The goal is a volume per atom of 11.99 Å³ for Si5GeC4 (Cm), within 0.01 Å³. We vary the strain along [100] under uniaxial stress and calculate with PET-OMAD-S in UPET. Calculations are available only at -0.5, 0, +0.5 and +1 %.

The search begins at 0 %, with a result of 11.91 Å³. The current result is too low. It is known that stretching a crystal usually gives it more volume. The search therefore moves to +0.5 %, which gives 11.95 Å³. The last two runs suggest, by a straight line, about +1.00 %. The closest setting we can use is +1 %. It yields 11.99 Å³. This value is close enough to 11.99 Å³. The search is complete after three runs.

Below, the runs appear in the order in which they were carried out.

```
strain (%),volume per atom (Å³)
0,11.91
0.5,11.95
1,11.99
```